Search over biaxial strain in the (11-20) plane for a target maximum zone-centre phonon frequency without LO shift of GaN (wurtzite)

At which biaxial strain in the (11-20) plane does the maximum zone-centre phonon frequency without LO shift of GaN (wurtzite) come to 641.5 cm⁻¹, to within 2.0 cm⁻¹? Calculations with PBEsol in the unnamed plane-wave code are used to find out. Permitted settings for the runs: 0, +0.8, +1.6 and +2.4 %.

The search starts at 0 %, with a result of 678.1 cm⁻¹.

The first run used a setting at one end of the range, and its result was too high. Only settings on one side of it remain, so +0.8 % is run next. It gives 666.1 cm⁻¹.

The linear estimate is +2.44 %. The next run is therefore at +2.4 %, and it gives 640.9 cm⁻¹.

The deviation from the target is within the tolerance, which ends the search.